At which share of Si replaced by Ta does SiC (zinc blende) reach a mean nearest-neighbour distance of 1.995 Å, within 0.006 Å? PBE calculations in GPAW answer this. The calculations can be run at 0, 25, 50, 75 and 100 % and at no other setting.

The run at 0 % comes out at 1.899 Å. Since the first run, at an end setting, already gave a value that is too low, only one side is left. Next: 25 %, giving 1.945 Å.

The last two runs, joined by a straight line, point to about 52 %. At 50 %, the closest available, the result is 1.978 Å. Not far enough yet. Further on, at 75 %, the result is 1.992 Å. This lies within the tolerance. Done after four runs.